The question was which thickness of a film with (010) faces brings the net spin moment per atom of FeNiB2 (Amm2) to 0.436 μB, give or take 0.005 μB. I answered it with PBE runs in VASP 6.6.1. Keep in mind that the settings are limited to 4.4, 5.8, 7.3 and 8.7 Å.

First I tried 5.8 Å. The result was 0.344 μB. That is too low. One run doesn't tell which way to go, so I ran a second one at 7.3 Å. It gave 0.342 μB. The value moved away from the target, so I turned around. A run at 4.4 Å gave 0.433 μB. This lies within the tolerance of the target. The search took three runs.

For reference, this is the full list of runs in the order they were done.

\begin{tabular}{lr}
\hline
thickness (Å) & net moment per atom (μB) \\
\hline
5.8 & 0.344 \\
7.3 & 0.342 \\
4.4 & 0.433 \\
\hline
\end{tabular}